## Search among crystals of three elements for a target volume per atom

The aim was to find which of 11 crystals of three elements had a volume per atom of 11.91 Å³, within 0.40 Å³. The volume per atom was calculated with PBE in VASP 6.6.1 for one candidate at a time.

Values of the mean atomic mass, already known for every candidate, are given in the table below.

| candidate | mean atomic mass (u) |
|---|---|
| ZrFeO3 (R3c) | 39 |
| WMo2Si6 (C222) | 60 |
| InNi2Sb (P4/mmm) | 88 |
| LaGaFe5 (Pnma) | 70 |
| YAl8Fe4 (I4/mmm) | 41 |
| NdNi4Sn2 (I4/mcm) | 88 |
| AlAuSe2 (P6_3/mmc) | 95 |
| Bi8Te3Se3 (C2/m) | 164 |
| Co4W4Si7 (I4/mmm) | 78 |
| AlNiCu (I-4m2) | 50 |
| Nd5Co19B6 (P6/mmm) | 64 |

For crystals of three elements, previous results indicated that the mean atomic mass and the volume per atom mostly rose together, those with a higher mean atomic mass having a larger volume per atom. This informed the selection.

The search began with InNi2Sb, which gave a volume per atom of 16.50 Å³.

As the value exceeded the target, the next candidate was Nd5Co19B6, whose mean atomic mass was lower at 64 u. The result was 12.50 Å³.

A linear estimate based on the last two results gave a mean atomic mass of about 60 u. The candidate WMo2Si6, with 60 u, was closest and resulted in 13.57 Å³.

Against the expected tendency, WMo2Si6 gave a value further from the target, so the mean atomic mass could not account for everything. Being too high, the result led to the choice of AlNiCu, a crystal with a lower mean atomic mass of 50 u, which yielded 14.41 Å³.

Contrary to the rule of thumb, the calculation for AlNiCu led away from the target. The mean atomic mass was therefore not a complete guide. To lower the result, a candidate with a lower mean atomic mass was selected, namely ZrFeO3 (39 u). It gave 11.84 Å³.

The crystal was therefore the one sought, and the search concluded.